# Tuning the minimum direct gap of HgCl (I4/mmm) by varying the biaxial strain in the (100) plane

The question is at which biaxial strain in the (100) plane the minimum direct gap of HgCl (I4/mmm) reaches 3.70 eV, within 0.03 eV. I answered it with HSE06@PBE calculations in GPAW. The crystal structures were relaxed with r2SCAN+D3(BJ) beforehand, and these calculations use those geometries. Only -2, -1, 0, +1 and +2 % are available as settings for the runs.

The first run is at 0 % and gives 3.85 eV. That is too high, and one run does not show which way to go, so the second run is at +2 %. It gives 3.54 eV. The straight line through the two most recent points crosses the target at about +1.0 %. Running at +1 %, the nearest option, gives 3.69 eV. That meets the target within the tolerance, and the search ends there.